The task is to pick from 9 crystals that contain silver the one whose Fermi velocity is 9.05 ×10⁵ m/s, to within 0.20 ×10⁵ m/s. Each candidate in turn is calculated with PBE+D3(BJ), using Quantum ESPRESSO.

The table below shows the mean nearest-neighbour distance of each candidate, as found in earlier calculations.

<table>
<tr><th>candidate</th><th>mean nearest-neighbour distance (Å)</th></tr>
<tr><td>GaAgTeSe (R3m)</td><td>2.57</td></tr>
<tr><td>Ag2Hg (P6/mmm)</td><td>2.78</td></tr>
<tr><td>GaAgSeS (Amm2)</td><td>2.47</td></tr>
<tr><td>AgSe2N (Imm2)</td><td>1.90</td></tr>
<tr><td>AlAgTe2 (Amm2)</td><td>2.77</td></tr>
<tr><td>AgS2N (Imm2)</td><td>1.78</td></tr>
<tr><td>GaAgSeS (R3m)</td><td>2.45</td></tr>
<tr><td>GaAgO2 (P4/mmm)</td><td>2.08</td></tr>
<tr><td>AlAgSeO (R3m)</td><td>2.32</td></tr>
</table>

In crystals that contain silver, a larger mean nearest-neighbour distance tends to come with a higher Fermi velocity. Earlier results show this, and it steers the next pick. The first candidate is GaAgSeS (R3m). Its Fermi velocity comes out as 3.55 ×10⁵ m/s. The value is too low. Next comes AlAgTe2, whose mean nearest-neighbour distance is larger, at 2.77 Å. It gives 9.10 ×10⁵ m/s. The target was 9.05 ×10⁵ m/s, and this crystal meets it. We stop after two runs.